Goal: an effective electron mass of 0.122 mₑ, within 0.020 mₑ, among 13 crystals of space group Cc that contain selenium. Method PBEsol, program GPAW, one crystal per run.

Known values of band gap from previous calculations, per candidate:

```
candidate    band gap (eV)
AlGaTeSeS             1.81
Cd3TeSeS              0.44
AlAuSeS               1.12
BaTeSe                0.37
BaSeO                 1.50
LiPSe2                0.53
MgZn3Hg2Se6           0.53
Ga2Se3                1.04
AlCuSeS               1.30
BaSeS                 0.90
Al2Se3                1.82
AlAgSeS               1.40
ScAgSeS               1.54
```

Guide for the search: in earlier results for crystals of space group Cc that contain selenium, effective electron mass mostly rises with band gap, a larger band gap going with a larger effective electron mass. Began with ScAgSeS, which gives 0.890 mₑ. Above target. The next candidate, BaTeSe, has a smaller band gap of 0.37 eV and returns 0.127 mₑ. Accepted as the crystal looked for. Total: two runs.